Matching a set maximum zone-centre phonon frequency without LO shift among crystals that contain sodium

This search covers 11 crystals that contain sodium. It seeks a maximum zone-centre phonon frequency without LO shift of 314 cm⁻¹ (tolerance 30 cm⁻¹) and calculates it with MACE-MPA-0 in MACE 0.3.16 for one candidate at a time. The bulk modulus of each candidate, known from earlier calculations:

```
candidate          bulk modulus (GPa)
NaLiTa2O6 (R32)                   140
NaZr2BiO6 (Fm-3m)                 162
NaLiAl2O4 (Pc)                     71
Na2LaLuS4 (C2/m)                   38
Na2CdSnO4 (P-6m2)                  64
NaLuZr2O6 (Fm-3m)                 167
NaAgO (R3m)                        52
NaLaBi (I4/mmm)                    24
NaV2S4 (P2/m)                      35
NaLiLu2O4 (I-4m2)                 106
NaNdBiI (P4/mmm)                   35
```

The choice is guided by earlier results for crystals that contain sodium: where the bulk modulus is higher, the maximum zone-centre phonon frequency without LO shift is mostly higher as well.

The search starts with NaLiAl2O4, which gives 839 cm⁻¹. The result exceeds the target, so the search moves to a lower bulk modulus: NaV2S4 (35 GPa) yields 331 cm⁻¹. NaV2S4 meets the target with 331 cm⁻¹, after two runs.